Which of 10 crystals that contain hafnium has a longitudinal speed of sound of 5.937 km/s, within 0.080 km/s? We calculate the longitudinal speed of sound for one candidate at a time with vdW-DF-cx in SIESTA 5.4.2. For each candidate, the mean nearest-neighbour distance is known from earlier calculations. The table shows these values.

| candidate | structure | mean nearest-neighbour distance (Å) |
|---|---|---|
| HfNiSi | half-Heusler | 2.491 |
| BaSrHfTiO6 | F-43m | 2.156 |
| HfSnC2 | P-4m2 | 2.180 |
| HfIr3 | Cu3Au type | 2.783 |
| HfSiC2 | P-4m2 | 2.002 |
| HfTiO4 | I4_1md | 1.971 |
| HfPtSi | half-Heusler | 2.626 |
| HfNiGe | half-Heusler | 2.521 |
| LiHfAlPd | F-43m | 2.728 |
| HfMoN2 | P-6m2 | 2.193 |

The choice follows a trend seen in earlier results for crystals that contain hafnium. When the mean nearest-neighbour distance is larger, the longitudinal speed of sound is mostly lower.

The search begins with HfNiGe, which gives 4.859 km/s. Too low. We pick a candidate with a smaller mean nearest-neighbour distance, BaSrHfTiO6 (2.156 Å). The result is 6.888 km/s. This is too high. So a crystal with a larger mean nearest-neighbour distance is next: HfNiSi, with 2.491 Å. It gives 5.582 km/s. This falls short. The next candidate, HfMoN2, has a smaller mean nearest-neighbour distance of 2.193 Å. Its result is 6.432 km/s. After four runs, the search stopped without a hit. The expected range for the mean nearest-neighbour distance is 2.193 Å to 2.491 Å. This follows from the results and the rule used to pick candidates. No untried candidate is inside this range. The best result was 5.582 km/s, for HfNiSi.